A wanted volume per atom for ZnS (R3m) by adjusting the biaxial strain in the (0001) plane

The aim is the biaxial strain in the (0001) plane at which ZnS (R3m) has a volume per atom of 19.7 Å³, to within 0.1 Å³. Calculations use LDA in SIESTA. Runs are restricted to 0, +1.5, +3 and +4.5 %, and the search is confined to these settings.

A first run at 0 % yields 19.0 Å³. It is known that stretching a crystal usually gives it more volume. Because the current value is too low, the next run used +3 % and obtained 19.7 Å³. Since the result is within the tolerance, the search ends.